Tuning the density of GeSnTe2 (R-3m) by biaxial strain in the (0001) plane

For GeSnTe2 (R-3m), which biaxial strain in the (0001) plane gives a density of 6.051 g/cm³, within 0.009 g/cm³? Each run is a MACE-MPA-0 calculation in MACE 0.3.16. Only the following settings are available: 0, +1.2, +2.4 and +3.6 %.

A first calculation at 0 % yields 6.229 g/cm³. Because stretching a crystal usually lowers its density and the current value is too high, the next setting to try is +2.4 %. This yields 6.104 g/cm³. Draw a straight line through the last two results. It meets the target at roughly +3.4 %. Next run: +3.6 %, giving 6.051 g/cm³. The target was 6.051 g/cm³. This result is within the tolerance, so the search ends.

All runs are collected below. They appear in the order in which they were made.

| strain (%) | density (g/cm³) |
|---|---|
| 0 | 6.229 |
| 2.4 | 6.104 |
| 3.6 | 6.051 |